Target: a mean nearest-neighbour distance of 2.3056 Å for GaCuPCl (R3m), within 0.0010 Å. The setting varied is strain along [0001] under uniaxial stress, and each run uses PET-MAD-S 1.6 in UPET. Runs can be performed only at 0, +1.5, +3 and +4.5 %.

First run: 2.2840 Å at 0 %.

Because stretching a crystal usually moves its atoms apart, a value that is too low points towards +3 %. That setting yields 2.2976 Å.

Drawing a straight line through the last two results gives about +4.8 %, so the next run is at +4.5 %, the nearest setting. It gives 2.3050 Å.

That meets the target of 2.3056 Å within the tolerance, and the search stops after three runs.